Find the strain along [001] under uniaxial stress that brings the volume per atom of Al2O3 (C2/m) to 9.453 Å³ within 0.007 Å³. Calculations use PBEsol in VASP 6.6.1. Restrict the search to -2.4, -1.2, 0, +1.2 and +2.4 %, since these are the only settings at which runs can be carried out.

A first calculation at 0 % yields 9.431 Å³. So far the result is too low, and stretching a crystal usually gives it more volume. This points to +1.2 %, where we obtain 9.466 Å³. No setting meets the tolerance. The neighbouring settings 0 % and +1.2 % give results either side of the target of 9.453 Å³, but neither lies close enough. The nearer is +1.2 %, with 9.466 Å³, and a straight line between the two results reaches 9.453 Å³ at about +0.8 %.